# The thickness of a film with (110) faces at which AlN (zinc blende) reaches the electron affinity I was after

Using r2SCAN in GPAW, I looked for the thickness of a film with (110) faces at which the electron affinity of AlN (zinc blende) equals 2.85 eV to within 0.02 eV. Only the following settings could be computed: 6.2, 10.8, 15.5 and 20.1 Å.

I started at 10.8 Å and got 2.59 eV.

The value is below the target. With only one point I cannot yet tell the direction, so my second run is at 20.1 Å, giving 2.47 eV.

That step went the wrong way, so I tried 6.2 Å, on the other side. It gives 2.86 eV.

That is close enough to the target of 2.85 eV, so the search ends after three runs.